We search 14 crystals that contain copper for one with a volume per atom of 20.70 Å³, within 0.40 Å³. One candidate at a time is calculated with vdW-DF-C09 in SIESTA.

The following table shows each candidate with its known mean atomic mass.

| candidate | mean atomic mass (u) |
|---|---|
| Na2CuF4 (P2_1/c) | 26.50 |
| V2CuHO6 (R3) | 26.24 |
| CoCuAuSn (P3m1) | 109.54 |
| In4CuAg (I422) | 105.12 |
| Al6CuPt3Ir2 (Cmmm) | 99.59 |
| CuO (rock salt) | 39.77 |
| Al4CoNi2Cu (Pmmm) | 43.47 |
| CuO (wurtzite) | 39.77 |
| LaCuSeO (P4/nmm) | 74.36 |
| Ga2Cu2SeS3 (C2) | 55.21 |
| Ba2La2CuO6 (I4/mmm) | 64.73 |
| CdCuO2 (P4/mmm) | 51.99 |
| AlCu (Cmmm) | 45.26 |
| CoNi2Cu3P3 (Amm2) | 51.10 |

Earlier results for crystals that contain copper show that those with a higher mean atomic mass mostly have a larger volume per atom. This rule guides the choice of the next candidate.

1. We start with Al4CoNi2Cu, which gives 12.09 Å³.
2. To raise the result, we choose a higher mean atomic mass. The candidate In4CuAg (105.12 u) gives 20.79 Å³.

This crystal meets the target of 20.70 Å³ within the tolerance. The search ends here, after two runs.